This entry seeks a crystal with a maximum atomic spin moment of 1.66 μB, within 0.01 μB, among 9 crystals that contain thulium. Each candidate is calculated in turn with r2SCAN, using VASP 6.6.1. The following table gives, for each candidate, the volume per atom as found in earlier calculations.

| candidate | structure | volume per atom (Å³) |
|---|---|---|
| TmAs | rock salt | 24.18 |
| TmHg | CsCl type | 25.09 |
| TmNiBi | half-Heusler | 22.25 |
| TmSb | rock salt | 29.90 |
| TmNiP | half-Heusler | 16.96 |
| TmNiAs | half-Heusler | 18.18 |
| TmNiSb | half-Heusler | 20.83 |
| TmAl3 | Cu3Au type | 18.50 |
| TmP | rock salt | 22.11 |

Within crystals that contain thulium, earlier work shows that a smaller maximum atomic spin moment is mostly found together with a larger volume per atom, and candidates are chosen accordingly. The first candidate is TmNiAs, with a maximum atomic spin moment of 1.68 μB. The value lies above the target, so TmNiSb, whose volume per atom of 20.83 Å³ is larger, is calculated next, giving 1.65 μB. With 1.65 μB, TmNiSb satisfies the target of 1.66 μB, after two runs.